This memo reports a search among 14 crystals that contain strontium for one with a bulk modulus of 34.96 GPa, to within 5.00 GPa. Candidates are calculated one after another with MACE-MPA-0 using MACE. From earlier calculations, the mean nearest-neighbour distance of each candidate is:

| candidate | mean nearest-neighbour distance (Å) |
|---|---|
| Sr2ZrHfP4 (Imma) | 2.75 |
| BaSr5O6 (P-62m) | 2.57 |
| Sr3Zr2RuO9 (P4/mmm) | 2.21 |
| Ba3SrSb2 (Immm) | 3.56 |
| Sr3TaNb2O9 (P-3m1) | 2.19 |
| Sr2TiCrO6 (P4/mmm) | 2.12 |
| Sr2ZrOsO6 (P4/mmm) | 2.20 |
| SrGe6N8 (Imm2) | 1.90 |
| SrH2 (Pnma) | 2.48 |
| SrEu3O4 (Pm-3m) | 2.56 |
| BaSrCa2Sb2O (Imm2) | 2.83 |
| BaSrHfTiO6 (P4_2/mmc) | 2.18 |
| Sr2CaPbO (P4/mmm) | 2.74 |
| SrSi2 (I4_1/amd) | 2.61 |

Earlier results for crystals that contain strontium show that those with a larger mean nearest-neighbour distance mostly have a lower bulk modulus. This guides the choice of candidates. The first candidate is Sr2TiCrO6, and its bulk modulus comes out as 158.10 GPa. The value is above target. A larger mean nearest-neighbour distance should help, so BaSrCa2Sb2O (mean nearest-neighbour distance 2.83 Å) was run next and gives 37.28 GPa. This is the crystal the search was looking for, so it ends here.